# The maximum zone-centre phonon frequency without LO shift across crystals that contain bismuth and the search for a target value

Among 10 crystals that contain bismuth, we look for a maximum zone-centre phonon frequency without LO shift of 717.4 cm⁻¹, allowing a tolerance of 20.0 cm⁻¹. The maximum zone-centre phonon frequency without LO shift is computed with MACE-MPA-0 in MACE, one candidate at a time.

For each candidate, the volume per atom from earlier calculations is given in the table below.

<table>
<tr><th>candidate</th><th>volume per atom (Å³)</th></tr>
<tr><td>AlBi3O6 (Imm2)</td><td>15.02</td></tr>
<tr><td>Bi5Sb3 (R3m)</td><td>35.40</td></tr>
<tr><td>LaBi3O8 (Cm)</td><td>15.48</td></tr>
<tr><td>LaAl2BiO6 (R32)</td><td>11.21</td></tr>
<tr><td>Ca2ScBiO6 (P4/mmm)</td><td>14.32</td></tr>
<tr><td>Ba2BiSbO6 (R-3)</td><td>16.32</td></tr>
<tr><td>NbBiO4 (I4_1/a)</td><td>13.77</td></tr>
<tr><td>KZrTiBiO6 (Cm)</td><td>17.78</td></tr>
<tr><td>SrCa2BiP (P4/mmm)</td><td>32.29</td></tr>
<tr><td>GaInBi2Se6 (P-6m2)</td><td>29.28</td></tr>
</table>

The choice of the next candidate follows a tendency seen in earlier results for crystals that contain bismuth, where a larger volume per atom mostly goes with a lower maximum zone-centre phonon frequency without LO shift.

For Bi5Sb3, the first candidate, the maximum zone-centre phonon frequency without LO shift comes out as 130.4 cm⁻¹. The value falls short of the target, so we turn to a smaller volume per atom and calculate AlBi3O6 (15.02 Å³), which yields 615.4 cm⁻¹. This is too low, so a crystal with a smaller volume per atom comes next: LaAl2BiO6, whose volume per atom is 11.21 Å³. It gives 705.6 cm⁻¹. No further crystals need to be examined, since this one meets the target within the tolerance.